Target: a volume per atom of 36.27 Å³ ± 0.04 Å³ for InSb (zinc blende). Parameter varied: strain along [111] under uniaxial stress. Method: PBE, VASP 6.6.1. The protocol allows calculations at -1.2, 0, +1.2 and +2.4 % and at no intermediate or further settings.

Run 1, at 0 %, gives 36.53 Å³. At this stage the result is too high, and stretching a crystal usually gives it more volume. Setting −1.2 % is therefore run next. It gives 36.29 Å³. The value is within the tolerance, which ends the search after two runs.